At what biaxial strain in the (100) plane does the density of Zr2Hf2Te3Se5 (Pm) reach 6.74 g/cm³, to within 0.02 g/cm³? This is answered with a series of PBE+D3(BJ) calculations in VASP 6.6.1. The permitted settings are fixed at -1.2, 0, +1.2 and +2.4 %, and no other values can be requested.

A first calculation at 0 % returns 7.01 g/cm³. At this point the result is too high. It is known that stretching a crystal usually lowers its density, so the search moves to +2.4 %, obtaining 6.75 g/cm³. This lies within the tolerance, so the search ends.